### Finding the biaxial strain in the (001) plane that gives GeO2 (Cc) a chosen band gap

Using GPAW with HSE06@PBE, runs at several values of the biaxial strain in the (001) plane are made until the band gap of GeO2 (Cc) is within 0.005 eV of 5.204 eV. The structures used here come from an earlier relaxation with PBE. Runs are available only at the following settings: -1.5, -0.75, 0, +0.75 and +1.5 %.

The first calculation is done at 0 % and comes out at 5.171 eV. The result falls short of the target. A second run at +0.75 % is needed to see which way to go, and it gives 5.145 eV. Drawing a straight line through the last two results puts the target near -0.95 %. The closest setting on offer is -0.75 %, and it gives 5.202 eV. That falls within the tolerance, which completes the search in three runs.